Which pressure gives La2ZnNiS6 (R-3) a lattice parameter c of 14.3069 Å? We accept any result within 0.0200 Å. To find out, we run PBE calculations in VASP 6.6.1. Only the following settings can be chosen for a run: 0, 1, 2 and 4 GPa.

Our starting point is 0 GPa. There the calculation gives 14.4819 Å. The current value is too high. Here the physics helps, since pressure usually shortens the lattice parameters. The next setting is therefore 1 GPa. It gives 14.3900 Å. The last two runs define a straight line. That line hits the target near 1.9 GPa. We run at 2 GPa, the nearest setting, and obtain 14.3034 Å. This result is within the tolerance. No more runs are needed.

Every run we made so far appears in the table below. The runs are listed from first to last.

```
pressure (GPa),c (Å)
0,14.4819
1,14.3900
2,14.3034
```